Task: find, among 11 crystals of space group I4mm, a crystal whose mean nearest-neighbour distance is 2.6918 Å (tolerance 0.0300 Å). Method: PBEsol, program: VASP, one candidate per run. The mean atomic mass is already known for each candidate and is listed below.

| candidate | mean atomic mass (u) |
|---|---|
| ZrTiNbN3 | 45.67 |
| YScBN3 | 31.12 |
| InPdSi | 83.11 |
| CeGaNi2P | 71.64 |
| NaLi2CuO2 | 22.07 |
| Al6Co2Pt2RhRu | 72.82 |
| Li2TlCuO2 | 52.30 |
| VCoNiSi6 | 37.45 |
| TaVWSi6 | 64.92 |
| ErMn2AlAs | 75.81 |
| SrCuSnO4 | 47.70 |

Within crystals of space group I4mm, earlier results show that candidates with a higher mean atomic mass mostly have a larger mean nearest-neighbour distance. The next candidate is chosen accordingly.

The first candidate is NaLi2CuO2. Its mean nearest-neighbour distance comes out at 1.9303 Å.

Too low, so a higher mean atomic mass is chosen: CeGaNi2P, at 71.64 u. Result: 2.4216 Å.

Too low. Next is a crystal with a higher mean atomic mass, namely ErMn2AlAs (75.81 u), which gives 2.5254 Å.

From the last two results, a straight line places the target near a mean atomic mass of 82.49 u. Nearest among those left: InPdSi (83.11 u). Result: 2.6793 Å.

This crystal meets the target 2.6918 Å within the tolerance, so it is the one sought. The search ends after four runs.